**Thickness of a film with (11-20) faces needed for a chosen ionisation energy in Al3SbAs2 (P3m1)**

Which thickness of a film with (11-20) faces brings the ionisation energy of Al3SbAs2 (P3m1) to 5.81 eV? We accept results within 0.02 eV. Each run is done with GPAW at the HSE06@PBE level. All calculations start from structures relaxed with PBEsol. Runs are only possible at 4.1, 6.2, 8.3 and 10.3 Å.

Run 1 is at 8.3 Å and gives 5.44 eV.

The result lies below the target. A second run at 6.2 Å should show the direction. It gives 5.48 eV.

The last step went the right way but not far enough. The next run is further on, at 4.1 Å. It gives 5.82 eV.

This matches 5.81 eV within the tolerance. No further runs are needed.